We search for the biaxial strain in the (001) plane that brings the density of NbP (I4_1md) to 6.45 g/cm³ within 0.01 g/cm³, using PBEsol in the unnamed code. The setup permits calculations at 0, +0.75, +1.5 and +2.25 % and at no other settings.

A first calculation at 0 % returns 6.61 g/cm³.

The current result is too high, and stretching a crystal usually lowers its density. The search therefore tries +0.75 % next and obtains 6.56 g/cm³.

The linear estimate from the last two runs puts the target near +2.40 %. We run the closest setting, +2.25 %, and get 6.45 g/cm³.

This lies within the tolerance around the target of 6.45 g/cm³, so the search stops after three runs.